# Finding the strain along [001] under uniaxial stress that gives ZrHfGe2O8 (I-4) its target band gap

This memo tracks a search: for ZrHfGe2O8 (I-4), what strain along [001] under uniaxial stress brings the band gap to 3.94 eV within 0.01 eV? Each run uses PBEsol in GPAW. The settings available for runs are -4.5, -3, -1.5 and 0 %, and only those.

First up is -4.5 %, giving 3.82 eV. Run one was already at the end of the range, and the value was too low. That leaves one direction to go, so the next run used -3 %. Result: 3.94 eV. Close enough to the target of 3.94 eV, so we are done after two runs.